**Selection of a crystal with a chosen formation energy from crystals that contain tantalum**

Which of 15 crystals that contain tantalum has a formation energy of -0.6077 eV/atom, within 0.1000 eV/atom? The formation energy is calculated with PBE in VASP, one candidate at a time. Known values of mean atomic mass for the candidates are listed below.

\begin{tabular}{lrr}
\hline
candidate & structure & mean atomic mass (u) \\
\hline
ScZr2TaO8 & I-4 & 44.7 \\
LiTa2AgO6 & Cmmm & 57.3 \\
TaGaSe4 & Cmmm & 94.4 \\
TaBrO2 & P4/mmm & 73.2 \\
Ta2NbWS8 & P2/m & 74.6 \\
ScTaPb4 & F222 & 175.8 \\
TaAg2SbO6 & R-3 & 61.4 \\
Ta2NbWO8 & C2/m & 63.9 \\
Ta2Nb3N5 & Amm2 & 71.1 \\
Ta3AsP2 & Imm2 & 113.3 \\
K2TaVO6 & P4mm & 40.6 \\
CsLiTa2O6 & Pmm2 & 59.8 \\
TaSi5C6 & P31m & 32.8 \\
TaNb2P3 & P-3m1 & 76.6 \\
Y2TaNbO8 & P-4m2 & 48.3 \\
\hline
\end{tabular}

Previous results for crystals that contain tantalum relate the two properties. Those with a higher mean atomic mass mostly have a higher formation energy, and this directs the choice.

Starting with Ta2Nb3N5, the result is -1.1693 eV/atom.

To raise the value, a candidate with a higher mean atomic mass is taken: TaGaSe4, at 94.4 u. The result is -0.4540 eV/atom.

A straight line through the last two results puts the target at a mean atomic mass of about 89.4 u. Of the remaining candidates, TaNb2P3 is nearest, with 76.6 u. It gives -0.5692 eV/atom.

The result matches the target of -0.6077 eV/atom within the tolerance. This crystal is the one looked for.